### Choosing the strain along [010] under uniaxial stress at which HfTiPb2O6 (Pmm2) attains a required mean nearest-neighbour distance

We want the strain along [010] under uniaxial stress at which HfTiPb2O6 (Pmm2) has a mean nearest-neighbour distance of 2.065 Å, within 0.001 Å. To find it, runs are made with SevenNet-l3i5 in SevenNet. The choice of settings is limited to -2, -1, 0, +1 and +2 %, and no further values can be calculated.

We begin at 0 %, which gives 2.057 Å. The value so far is too low. Since stretching a crystal usually moves its atoms apart, the next setting to try is +1 %, which gives 2.061 Å. A linear estimate from the last two runs puts the target at roughly +2.0 %. We therefore run at +2 %, the closest available setting, and obtain 2.065 Å. That is close enough to the target to count, and the search ends here.